The question was at which share of Ga replaced by In the lattice parameter a of AlGa4AsP4 (Cm) would be 13.26 Å, with a tolerance of 0.04 Å. It was answered by runs with PBEsol in VASP 6.6.1. The available settings were limited to 0, 25, 50, 75 and 100 %, and no runs were made at other values.

At 25 %, the starting point, the result was 13.04 Å. Because the value was too low and the direction of change was not yet known, 0 % was tried next, with a result of 12.86 Å. A straight line through the last two runs reached the target at about 56 %. The nearest available setting, 50 %, gave 13.26 Å. The target of 13.26 Å was thereby met within the tolerance, and the search ended after three runs.